At which pressure does the lattice parameter a of MgO (rock salt) come to 4.188 Å, within 0.002 Å? Calculations with PBE+D2 in ABINIT answer this. For this exercise, the available settings are limited to 0, 1.5, 3 and 4.5 GPa.

At 0 GPa, the first run gives 4.199 Å.

So far the result is too high, and it is known that pressure usually shortens the lattice parameters. The search therefore continues with 1.5 GPa and obtains 4.187 Å. That is close enough to 4.188 Å to lie within the tolerance, so the search stops after two runs.